A wanted density within a set of crystals of space group P2_1

Here we search 9 crystals of space group P2_1 for a density of 6.314 g/cm³ within 0.300 g/cm³. We run r2SCAN calculations in VASP, one candidate after the other.

To guide the search we use the mean atomic mass, already known for each candidate and listed below.

| candidate | mean atomic mass (u) |
|---|---|
| IrMoGe2 | 108 |
| Pd2Bi2TeSe | 140 |
| ZrGeO4 | 38 |
| CoPtSi2 | 78 |
| CoNiSi2 | 43 |
| CoPdSi2 | 55 |
| KAgGeS3 | 53 |
| WMoGe2 | 106 |
| SiGeN2O | 29 |

For crystals of space group P2_1, earlier results give a useful rule: the mean atomic mass and the density mostly rise together, so a higher mean atomic mass points to a higher density. We let this guide the search. We begin with SiGeN2O, which gives 3.745 g/cm³. That is too low, so we turn to a crystal with a higher mean atomic mass: CoPdSi2, with 55 u. It gives 7.510 g/cm³. Fitting a straight line through the last two points, we aim for a mean atomic mass of about 47 u. That leads us to CoNiSi2 (43 u), which gives 6.706 g/cm³. From the last two results, a straight line suggests a mean atomic mass of roughly 37 u. Among the candidates still open, ZrGeO4 is closest with 38 u. It gives 5.925 g/cm³. After four runs, the search ends without a match. The results so far, together with the rule that guided the search, place the wanted crystal at a mean atomic mass between 38 u and 43 u, but none of the untried candidates falls in that range. The closest result was that of ZrGeO4, at 5.925 g/cm³.